Among 9 crystals of space group P-4m2, one with an effective hole mass of 1.55 mₑ is sought, within 0.06 mₑ. The effective hole mass comes from optB88-vdW runs in CP2K, one candidate after the other.

Each candidate's minimum direct gap is already known from earlier calculations, as listed below.

| candidate | minimum direct gap (eV) |
|---|---|
| Al6BiSb5 | 0.988 |
| MgZnSe2 | 1.567 |
| YGaN2 | 1.624 |
| GaBAs2 | 0.604 |
| GaAlAs2 | 0.763 |
| LiInSe2 | 1.050 |
| KInSe2 | 0.713 |
| AlBP2 | 1.015 |
| GaAlSb2 | 0.298 |

Earlier results for crystals of space group P-4m2 suggest that a larger minimum direct gap usually comes with a larger effective hole mass. The search uses this. Starting with AlBP2 gives 0.33 mₑ. Since the value is too low, YGaN2 is tried next for its larger minimum direct gap of 1.624 eV. It gives 1.51 mₑ. The result lies within the tolerance, so this is the crystal being sought.